# Searching point defects in crystals that contain cobalt for a target change in volume per atom

The goal is to find, among 12 point defects in crystals that contain cobalt, one with a change in volume per atom of 2.1 % ± 0.2 %. Each candidate is calculated with PBEsol in CP2K.

The distance to the site's neighbours of each candidate is known from earlier calculations:

```
candidate   crystal structure                                                             defect  mean distance to neighbours (Å)
Co3NiSi8                 Pmmm                                         Cu-doped, cell of 24 atoms                            2.380
Al2CoRu                  R-3m                                                           6.25% Sn                            2.605
TaCo2Rh                P4/mmm                                                           12.5% Ni                            2.568
VCoSi            half-Heusler                                                             25% Pd                            2.447
Co3Sn2S2                 R-3m                                                           12.5% Sb                            2.719
CoSn2                  I4/mcm                                                             25% Sb                            3.182
CoSi2                    R-3m  Au-doped, −1% biaxial strain in the (111) plane, cell of 24 atoms                            2.478
Co                        fcc                                                           12.5% Hf                            2.529
CoRu2Mo                P4/mmm                                                             25% Ti                            2.646
LiCoAs                 P4/nmm                                                             25% Ga                            2.658
CoSi                    P2_13                                                             25% Al                            2.544
Co2NiPtSi4                 Pm                                                             25% Al                            2.492
```

In earlier results for point defects in crystals that contain cobalt, the change in volume per atom is mostly smaller where the distance to the site's neighbours is larger. The search relies on this within these crystals. Starting with VCoSi with 25% Pd, we obtain a change in volume per atom of 5.2 %. That is too high, so a crystal with a larger distance to the site's neighbours comes next: LiCoAs with 25% Ga, with a distance to the site's neighbours of 2.658 Å. It gives 1.3 %. From a linear estimate, the target lies at a distance to the site's neighbours of about 2.615 Å. Among the candidates left, Al2CoRu with 6.25% Sn is closest with 2.605 Å, giving 2.1 %. This is the crystal the search was looking for.